Among 10 crystals of space group R-3, one with a band gap of 4.658 eV within 0.200 eV is sought. Candidates are calculated one after another using r2SCAN in VASP 6.6.1. All structures had been relaxed with PBEsol prior to the calculations reported here. For each candidate, the mean atomic mass is available in advance:

```
candidate	mean atomic mass (u)
NaLiN2O6	15
Mo6SbSe8	89
Mo6SbS8	64
MgMnO3	25
ZnSiO3	28
Mo6SbTe8	115
Sc2TeO6	35
Sc2O3	28
Li16Ta2N8O	22
AgSbO3	56
```

The choice of candidates rests on a trend seen in earlier results for crystals of space group R-3, where a higher mean atomic mass mostly comes with a smaller band gap. For the first candidate, Mo6SbTe8, the calculation gives 0.000 eV. As the result falls short of the target, the next candidate has a lower mean atomic mass. This is ZnSiO3, at 28 u, which gives 4.646 eV. With its result inside the tolerance, this crystal is the one sought, and no further candidates are examined.